Screening crystals that contain phosphorus for a target entropy at 298 K

We searched among 10 crystals that contain phosphorus for one with an entropy at 298 K of 31.6 J/(K·mol of atoms), within 0.6 J/(K·mol of atoms), calculating the entropy at 298 K with PBEsol in VASP for one candidate at a time. As a guide to the search, the table below lists the mean atomic mass of each candidate, which is already known.

```
candidate,structure,mean atomic mass (u)
In2AsP,I-42d,83.88
Al4As3P,P-43m,45.46
LiBeP,P4/nmm,15.64
AlIn3P4,P3m1,61.92
Al2GaAsP2,I-4m2,43.43
Y2AsPO8,I-4m2,34.31
GaBPN,P3m1,31.38
Ga4AsP3,R3m,55.84
InP,zinc blende,72.90
NbP,I4_1md,61.94
```

Among crystals that contain phosphorus, earlier results indicate that a higher mean atomic mass is mostly accompanied by a higher entropy at 298 K. This relation was used to select the next candidate.

We began with GaBPN, for which the calculation yields 13.9 J/(K·mol of atoms). The value falls short of the target, and we therefore selected In2AsP, whose mean atomic mass of 83.88 u is higher. Its calculation gives 35.9 J/(K·mol of atoms). A straight line through the last two results puts the target at a mean atomic mass of about 73.62 u. Of the candidates left, InP comes nearest, with 72.90 u. It gives 32.3 J/(K·mol of atoms). The value exceeds the target, and we therefore selected NbP, whose mean atomic mass of 61.94 u is lower. Its calculation gives 20.9 J/(K·mol of atoms). The search does not yield a crystal with the desired properties. On the basis of the results already in hand and the rule that directed the choice of candidates, such a crystal would have a mean atomic mass from 61.94 u to 72.90 u, but none of the untried candidates lies in this range. The nearest approach to it came from InP, with 32.3 J/(K·mol of atoms).